For Ge2SnSe3 (Cm), the in-plane stress should reach 0.5 GPa, within 0.1 GPa. The task is to find the biaxial strain in the (001) plane at which this happens. Each run is a PBE calculation in GPAW. Results can be computed for -1.6, -0.8, +0.8 and +1.6 %, but not for any other setting.

At +1.6 %, the first run gives 1.0 GPa. So far the result is too high. Since more stretching needs more tensile stress, the next setting should be +0.8 %. The run with +0.8 % gives 0.5 GPa. This result is within the tolerance of the target. The search ends here.